We searched 13 crystals that contain zirconium for one with a Young's modulus of 105.8 GPa, within 10.0 GPa, calculating the Young's modulus of each candidate in turn with PET-OMat-S in UPET. For each candidate, the formation energy was available from previous calculations. These values are listed here.

| candidate | formation energy (eV/atom) |
|---|---|
| ZrVN2 (P4/mmm) | −1.3203 |
| ZrV2C (Cmcm) | −0.3318 |
| ZrVSi4 (F222) | −0.4277 |
| Zr3Hf5Si8 (C2) | −0.8617 |
| ZrHf2WN4 (P2/m) | −1.3461 |
| ZrTiSi2 (Pmn2_1) | −0.8390 |
| ZrGaIr4 (F-43m) | −0.2902 |
| ZrMnSi2 (Pmn2_1) | −0.5718 |
| ZrHf2CN2 (C2/m) | −1.5843 |
| ZrTi3Si2Ge2 (Pm) | −0.6975 |
| ZrNiSiGe (Pmn2_1) | −0.5040 |
| ZrNbCN (I4_1md) | −1.0925 |
| ZrTaSi2 (Pmc2_1) | −0.6769 |

Previous results for crystals that contain zirconium pointed to a lower Young's modulus in those with a higher formation energy, and this served as the guide for the search.

1. Zr3Hf5Si8 was taken first, and its Young's modulus came out at 220.1 GPa.
2. With the result too high, we chose ZrV2C, whose formation energy of −0.3318 eV/atom was higher. Its calculation gave 271.5 GPa.
3. With ZrV2C, the result moved away from the target although the rule of thumb suggested otherwise, so the formation energy was not the only factor at work. The search continued. Since the value was too high, the next candidate had a higher formation energy. This was ZrGaIr4, with a formation energy of −0.2902 eV/atom, and it gave 109.6 GPa.

With this result close enough to 105.8 GPa, the search among the crystals was complete.